We calculate the density of 12 crystals that contain tungsten one after another, with PBE in VASP, until one lands within 0.30 g/cm³ of 8.21 g/cm³. For every candidate, the mean atomic mass is known in advance:

| candidate | structure | mean atomic mass (u) |
|---|---|---|
| Ti3WSi4 | Pm | 54.97 |
| W2N | P-31m | 127.23 |
| WTeSO9 | P3m1 | 40.62 |
| Ta2PtWSi4 | Pm | 106.64 |
| VWSb2 | P-3m1 | 119.58 |
| TiW | Imma | 115.85 |
| WSi2SnO8 | I-4m2 | 40.56 |
| TaW2MoP4 | P-6m2 | 96.06 |
| TiWO5 | I4mm | 44.53 |
| TiTa4WC6 | C2/m | 85.63 |
| ZrWN2O2 | Pc | 55.85 |
| WN2 | Fd-3m | 70.62 |

Earlier results on crystals that contain tungsten guide the selection. Where the mean atomic mass is higher, the density is mostly higher as well.

We start with WSi2SnO8. Its density comes out as 6.10 g/cm³. The value is too low. Next comes ZrWN2O2, with a higher mean atomic mass of 55.85 u, and it gives 8.22 g/cm³. This is the crystal sought. The search takes two runs in all.